### Matching a required maximum instantaneous d-shell moment within crystals of space group Im-3m

To find a maximum instantaneous d-shell moment of 0.964 μB within 0.060 μB among 15 crystals of space group Im-3m, the candidates are calculated one by one with PBEsol+DMFT in w2dynamics. Structural relaxation preceded these calculations and was performed with r2SCAN. The DMFT results are for the paramagnetic state at 600 K.

Earlier calculations give the maximum lasting d-shell moment of each candidate, listed in the following table.

```
candidate  max. lasting moment of a d shell (μB)
Pd3Sn7                                     0.004
InNi4Ge3                                   0.049
MnGa4Ir3                                   1.663
Ga4CoIr3                                   0.406
MnNi4Ge3                                   3.453
V7Cu                                       0.415
Ta3NbAl12                                  0.181
V3W5                                       0.073
Ti3W5                                      0.150
HfV3Co4                                    0.769
V7Pt                                       0.217
VRh12Sb3                                   0.043
Ga4Co3Ir                                   0.264
GaNi4Ge3                                   0.036
Hf3VCo4                                    1.667
```

The choice of candidates is guided by earlier results for crystals of space group Im-3m, in which a larger maximum lasting d-shell moment mostly coincides with a larger maximum instantaneous d-shell moment.

The calculation for V7Cu, taken first, yields 1.959 μB. Too high a value calls for a smaller maximum lasting d-shell moment, so Pd3Sn7 (0.004 μB) follows. It gives 0.717 μB. The last two results, joined by a straight line, point to a maximum lasting d-shell moment of about 0.086 μB. V3W5, with 0.073 μB, is the closest remaining candidate and gives 1.780 μB. The result lies above the target. The search therefore moves to VRh12Sb3, whose maximum lasting d-shell moment is smaller at 0.043 μB, and obtains 1.822 μB. The value for VRh12Sb3 departs from the expected trend and moves away from the target. This shows that the maximum lasting d-shell moment is not the sole influence. The search continues. To bring the value down, the next candidate is GaNi4Ge3, with a smaller maximum lasting d-shell moment of 0.036 μB. Its result is 0.957 μB. This crystal matches the target 0.964 μB, so the search stops here after five runs.